The task is to find the biaxial strain in the (0001) plane at which the density of Te (P3_221) reaches 6.15 g/cm³, to within 0.01 g/cm³. Calculations with PET-MAD-S 1.6+D3(BJ) in UPET 0.3.1 are used to answer it. Runs are limited to -1.6, -0.8, 0, +0.8 and +1.6 %, and no intermediate settings are available.

We began at +0.8 %, which gives 6.01 g/cm³. It is known that stretching a crystal usually lowers its density. As the present value is too low, the next run uses 0 %, which returns 6.07 g/cm³. The last two runs, joined by a straight line, point to about -1.07 %. The run at -0.8 %, the nearest available, gives 6.12 g/cm³. A straight line through the last two runs reaches the target at about -1.28 %. The nearest available setting is -1.6 %, which gives 6.17 g/cm³. No setting meets the tolerance. The target of 6.15 g/cm³ lies between the results for -1.6 % and -0.8 %, which are neighbouring settings, but neither is close enough. The nearer is -1.6 %, at 6.17 g/cm³. A straight line between the two results reaches the target at about -1.28 %.